We look for the crystal among 12 crystals that contain aluminium whose minimum direct gap is 0.414 eV, within 0.100 eV, and calculate the minimum direct gap of one candidate at a time with LDA in CP2K 2026.2. The crystal structures rest on a relaxation with PBE, carried out before the present calculations.

The known mean atomic mass of the candidates is collected in the following table.

```
candidate          mean atomic mass (u)
AlTlO2 (Fd-3m)                     65.8
ScAlO3 (R3c)                       24.0
AlInO3 (P6_3/mmc)                  38.0
ScAlIn2O6 (R3)                     39.8
ScAl3In4N8 (Cm)                    43.6
Al4GaIn2P7 (Imm2)                  44.6
AlB6Sb7 (Cm)                       67.4
YAlGa4N6 (P3m1)                    39.9
YScAl2O6 (P-3m1)                   28.4
Al5AsP4 (R3m)                      33.4
Al5GaN6 (Cm)                       24.1
AlGa2As3 (P3m1)                    65.2
```

Earlier results indicate that, within crystals that contain aluminium, the minimum direct gap is mostly smaller where the mean atomic mass is higher. This trend guides the selection.

We begin with ScAlO3 and obtain 4.690 eV. Too high, so we pick a crystal with a higher mean atomic mass. The choice is AlB6Sb7, at 67.4 u, which gives 0.366 eV. This matches the target of 0.414 eV, and the search stops after two runs.